Question: at which number of layers does the ionisation energy of GaSe (P6_3/mmc) reach 5.59 eV, within 0.04 eV? The answer is obtained from HSE06@PBE calculations in GPAW. The calculations used structures previously relaxed with PBE+D3(BJ). Calculations are available only at 1, 2, 3 and 4 layers.

An initial calculation at 2 layers gives 5.88 eV. This is too high. The direction of the dependence is not yet known, so a second run is made at 1 layer. It gives 6.32 eV.

The value moved away from the target. A run at 4 layers, on the opposite side, gives 5.61 eV. This satisfies the tolerance for the target value 5.59 eV, and the search ends after three runs.